Matching a wanted minimum direct gap across crystals that contain selenium

We search 11 crystals that contain selenium for a minimum direct gap of 0.917 eV, allowing 0.020 eV. One candidate at a time is calculated with PBEsol in CP2K 2026.2. Before these calculations, all structures were relaxed with a different method, r2SCAN.

The table below lists the mean atomic mass of every candidate, known beforehand.

| candidate | structure | mean atomic mass (u) |
|---|---|---|
| CdCu2SiTe3Se | Cm | 91 |
| CdHg5Se6 | P1 | 132 |
| LaCuSeO | P4/nmm | 74 |
| CuBSe2 | I-42d | 58 |
| Rb2Pd3Se4 | Fddd | 90 |
| Zn3SeS2 | P3m1 | 57 |
| NaLiTa2Se6 | Amm2 | 87 |
| Li2ZrSeO6 | R3 | 28 |
| Zn2CdSe3 | Cmc2_1 | 80 |
| LaInSe3 | Pnma | 98 |
| Ga2HgSe4 | I-4 | 94 |

For crystals that contain selenium, earlier results link mean atomic mass and minimum direct gap: where the mean atomic mass is higher, the minimum direct gap is mostly smaller. This trend guides the choice. The first candidate is LaInSe3, with a minimum direct gap of 0.877 eV. Too low, so we move to a lower mean atomic mass. For Ga2HgSe4, with 94 u, the result is 0.922 eV. Its value matches the target of 0.917 eV within the tolerance, so this is the crystal we were looking for.